Goal: find the pressure at which the lattice parameter a of Zr2HfTiO8 (P-42m) is 5.0074 Å, give or take 0.0040 Å. The calculations are done with PET-OMAD-S in UPET 0.3.1. Runs can only be done at the following settings: 0, 2.5, 5, 7.5 and 10 GPa.

At 0 GPa, the first calculation gives 5.0447 Å. Given that pressure usually shortens the lattice parameters, and with the last value too high, the search moves on to 2.5 GPa. That run gives 5.0255 Å. The last two runs, joined by a straight line, point to about 4.9 GPa. So we take 5 GPa, the closest available setting, which gives 5.0075 Å. That lands within the tolerance, so we are done after three runs.